**Which of the crystals of three elements reaches the wanted minimum direct gap**

We searched 11 crystals of three elements for one with a minimum direct gap of 1.5 eV, to within 0.2 eV. Candidates were calculated one after the other with HSE06@PBE in GPAW. We did not relax the structures again. They had already been relaxed with r2SCAN. The table below lists the mean atomic mass of each candidate, which is already known.

| candidate | structure | mean atomic mass (u) |
|---|---|---|
| SrHfO3 | cubic perovskite | 62.8 |
| Al2InAs3 | Imm2 | 65.6 |
| Sn2SeO3 | R-3m | 60.7 |
| GaAlN2 | C2/m | 31.2 |
| Si3SnO8 | Immm | 27.6 |
| InTlS2 | I4/mcm | 95.8 |
| Rb6Br5Cl | C2/m | 79.0 |
| Na2Si2O5 | Ccc2 | 20.2 |
| Ga3AlAs4 | P-43m | 67.0 |
| PbIF | P4/nmm | 117.7 |
| GaInO3 | C2/m | 46.5 |

The choice is guided by earlier results for crystals of three elements: those with a higher mean atomic mass mostly have a smaller minimum direct gap.

We started with Na2Si2O5, which gives 6.4 eV. This is above the target, so we turned to InTlS2, whose mean atomic mass of 95.8 u is higher. Its result is 1.4 eV. With this result, the crystal is identified after two runs.